Which of 11 crystals that contain carbon has a density of 8.0 g/cm³, within 0.4 g/cm³? To find out, the density is calculated with LDA in SIESTA for one candidate at a time.

Already available for all candidates is the mean atomic mass, listed in the following table.

| candidate | structure | mean atomic mass (u) |
|---|---|---|
| Ta3NbC4 | C2/m | 85.5 |
| Si3C2 | R3m | 21.7 |
| ZrTaCN | P3m1 | 74.5 |
| TiMoCN | Cm | 42.5 |
| TaSiC2 | R3m | 58.3 |
| HfTaC2 | P4/mmm | 95.9 |
| ZrNbC2 | R-3m | 52.0 |
| TiNb4CN4 | C2/m | 48.8 |
| In2W2PC | Amm2 | 106.7 |
| ZrSi3C4 | P3m1 | 27.9 |
| Ti2Mo2CN | I-4m2 | 52.3 |

Among crystals that contain carbon, a higher mean atomic mass has mostly gone together with a higher density in earlier results, and the search makes use of this. For Ta3NbC4, the first candidate, the calculation gives 13.2 g/cm³. This is too high, so a crystal with a lower mean atomic mass comes next: TiMoCN, with 42.5 u. It gives 6.7 g/cm³. A straight line through the last two results puts the target at a mean atomic mass of about 51.1 u. Of the crystals left, ZrNbC2 comes nearest, at 52.0 u, and gives 7.4 g/cm³. A linear estimate from the two latest results places the target near a mean atomic mass of 60.1 u. Among the remaining candidates, TaSiC2 (58.3 u) is closest, and its result is 8.1 g/cm³. With 8.1 g/cm³, TaSiC2 reaches the target of 8.0 g/cm³ within the tolerance. The search took four runs.